Exercise: a search through crystals of space group P2/m for a chosen minimum direct gap

We have 12 crystals of space group P2/m and want the one with a minimum direct gap of 1.15 eV, allowing 0.10 eV. The minimum direct gap is calculated with r2SCAN+rVV10 in VASP for one candidate at a time. The structures used here come from an earlier relaxation with PBEsol. Each candidate comes with a known mean atomic mass, shown in this table.

```
candidate   mean atomic mass (u)
ScAlSeS2                      43
SiGe3O8                       31
SrCaMg4Sb4                    71
BaSrMg4Sb4                    81
GaInCu2O4                     47
SrYbMg4Sb4                    84
AlInCu2O4                     42
ScInSeS2                      61
RbMg4ScAs4                    53
Nb2O5                         38
ScInCu2O4                     44
TiGe3O8                       33
```

Earlier results tell us something useful here: among crystals of space group P2/m, the minimum direct gap is mostly smaller when the mean atomic mass is higher. The choice of candidates follows this trend. The first candidate is SiGe3O8, and its minimum direct gap comes out as 2.95 eV. We need a lower result, which points to a higher mean atomic mass. SrCaMg4Sb4, with 71 u, gives 1.14 eV. This lies within the tolerance of the target, so we have found our crystal.